Goal for Ga2In3P5 (R3m): find the biaxial strain in the (0001) plane at which its volume per atom reaches 22.7 Å³, within 0.1 Å³. We calculate this with PBEsol in VASP. The available settings are limited to -4.5, -3, -1.5 and 0 %, and the answer must be sought among these.

We started at 0 % and got 23.2 Å³. -1.5 % is the next setting to try, since the current value is too high and stretching a crystal usually gives it more volume. It comes out at 22.7 Å³. That matches 22.7 Å³ within the tolerance. Search finished.